### Adjusting biaxial strain in the (0001) plane to reach a set elastic constant C11 for MgZnO2 (P3m1)

Objective: an elastic constant C11 of 206.7 GPa ± 0.7 GPa for MgZnO2 (P3m1), reached by adjusting the biaxial strain in the (0001) plane. Method: PBEsol, run in Quantum ESPRESSO. No settings other than -2, -1, 0, +1 and +2 % can be run.

A first run at -1 % gives a value of 202.3 GPa.

The result lies below the target. A second run at -2 % is made to find the direction and yields 206.3 GPa. That meets the target of 206.7 GPa within the set tolerance, so no further runs are needed.